At which biaxial strain in the (11-20) plane does the volume per atom of TiFe2BiO6 (R3) come to 11.166 Å³, within 0.020 Å³? Calculations with PBEsol, run in VASP 6.6.1, are used to find out. The settings open to calculation are limited to -3, -2, -1 and 0 %.

The first run, at 0 %, gives 11.269 Å³. At this stage the result is too high. It is known that stretching a crystal usually gives it more volume, so the search moved to -1 %, which gave 11.159 Å³.

The result is within the tolerance, and no further runs are needed. An interpolation between the runs puts the point of exactly 11.166 Å³ at roughly -0.94 %.